**Finding the pressure that gives Pt2Si (I4/mmm) the desired c-axis Drude plasma energy**

Calculations with PBE in Quantum ESPRESSO were used to determine at which pressure the c-axis Drude plasma energy of Pt2Si (I4/mmm) comes to 9.05 eV, within 0.01 eV. Runs are available at 0, 2.5, 5 and 10 GPa and at no other settings, which means the setting in question can only be one of these.

At 0 GPa, the first value obtained is 8.91 eV. With the first run placed at an extreme setting and its result too low, the remaining choices all lay on one side of it. The search therefore continued with 5 GPa, and the result there was 9.09 eV. With the target enclosed by the runs at 0 GPa and 5 GPa, the calculation is repeated at 2.5 GPa, in between, yielding 9.05 eV. The result is within the tolerance of the target, which concludes the search.

For reference, the runs discussed so far are listed below in chronological order.

| pressure (GPa) | c-axis Drude plasma energy (eV) |
|---|---|
| 0 | 8.91 |
| 5 | 9.09 |
| 2.5 | 9.05 |